**Tuning the maximum atomic spin moment of MnTe (NiAs type) by biaxial strain in the (0001) plane**

Aim: the biaxial strain in the (0001) plane that brings the maximum atomic spin moment of MnTe (NiAs type) to 2.24 μB, within 0.02 μB. Method: PBE in Quantum ESPRESSO. All structures used here had first been relaxed with LDA. The set of settings I can compute is fixed to -1.2, 0, +1.2 and +2.4 %, and no other setting can be checked.

I begin with a run at 0 % and obtain 2.04 μB.

This is too low. With only one run, I cannot tell which way to go, so I try +1.2 % next. It gives 2.23 μB.

The result lies within the tolerance. I end the search after two runs.